We sought the biaxial strain in the (0001) plane at which the mean nearest-neighbour distance of Li2Mn3NiO8 (R-3m) reaches 1.933 Å, within 0.001 Å, using SevenNet-l3i5+D3(BJ) calculations in SevenNet. Runs can be carried out only at -1, -0.5, 0, +0.5 and +1 %, with no intermediate settings.

The search starts at −0.5 % with a result of 1.936 Å. With the current value too high, the choice of the next setting follows from the fact that stretching a crystal usually moves its atoms apart. Accordingly, −1 % is calculated next and yields 1.933 Å. The result lies close enough to 1.933 Å to fall within the tolerance, and no further runs are needed.